## Finding the biaxial strain in the (001) plane that gives CdCu2SnO4 (C2/m) a target volume per atom

We look for the biaxial strain in the (001) plane that brings the volume per atom of CdCu2SnO4 (C2/m) to 14.13 Å³, with a tolerance of 0.02 Å³. Each run uses PET-MAD-S 1.6 in UPET. For this task, you pick your runs from -2, -1, 0, +1 and +2 % and from nothing else.

At +2 %, the first calculation yields 14.20 Å³. So far the result is too high. We know that stretching a crystal usually gives it more volume. This tells us which side to search, and the next run uses +1 %, which gives 14.08 Å³. None of the available settings works. The results for +1 % and +2 % enclose the target of 14.13 Å³, and both lie outside the tolerance. Of the two, +1 % comes closest with 14.08 Å³. A linear estimate places the target at about +1.4 %.